This memo reports a search among 8 films with (010) faces for one with a net spin moment per atom of 1.922 μB, to within 0.080 μB. Candidates are calculated one after another with r2SCAN using the unnamed plane-wave code. Prior to the calculations, each structure was relaxed with PBEsol.

Known values of the density of states near the Fermi level, from earlier calculations, are as follows.

<table>
<tr><th>candidate</th><th>crystal structure</th><th>film</th><th>DOS within 0.2 eV of the Fermi level (states/eV per atom)</th></tr>
<tr><td>Mn3As2(010)</td><td>C2/m</td><td>3.5 Å</td><td>0.692</td></tr>
<tr><td>TiVO4(010)</td><td>Pc</td><td>13.7 Å</td><td>0.161</td></tr>
<tr><td>Mn2Fe3Co5Ni5(010)</td><td>–</td><td>9 Å, Mn at the surface</td><td>0.854</td></tr>
<tr><td>Fe5CoNi2(010)</td><td>Cmm2</td><td>9.6 Å</td><td>0.696</td></tr>
<tr><td>Sr3Fe2O5(010)</td><td>Immm</td><td>5.7 Å</td><td>0.129</td></tr>
<tr><td>FeNi3B4(010)</td><td>Amm2</td><td>7.1 Å</td><td>0.350</td></tr>
<tr><td>Mn2Fe2Co(010)</td><td>Cm</td><td>3.6 Å</td><td>0.637</td></tr>
<tr><td>Ti3CrCN3(010)</td><td>Cm</td><td>4.5 Å</td><td>0.434</td></tr>
</table>

Within films with (010) faces, the density of states near the Fermi level and the net spin moment per atom have tended to rise together: those with a higher density of states near the Fermi level mostly have a larger net spin moment per atom. This informs the choice. Ti3CrCN3(010) was calculated first and gives 0.240 μB. Next, Mn2Fe3Co5Ni5(010), picked for its higher density of states near the Fermi level of 0.854 states/eV per atom because the last value was too low. It returns 1.940 μB. Mn2Fe3Co5Ni5(010) meets the target with 1.940 μB, after two runs.